**Finding the biaxial strain in the (0001) plane at which InCuSe2 (R-3m) reaches a target Fermi velocity**

This search varies the biaxial strain in the (0001) plane for InCuSe2 (R-3m) until its Fermi velocity comes within 0.02 ×10⁵ m/s of 3.64 ×10⁵ m/s. Each run uses HSE06 in the unnamed plane-wave code. Runs are possible only at -1.5, 0, +1.5 and +3 %.

The first run, at 0 %, gives 3.83 ×10⁵ m/s. That is too high. One run does not show which way to go, so a second run follows at +1.5 %. It gives 3.71 ×10⁵ m/s.

A straight line through the last two results puts the target at roughly +2.4 %. At +3 %, the nearest setting available, the value is 3.64 ×10⁵ m/s. This lies within the tolerance, so the search ends after three runs.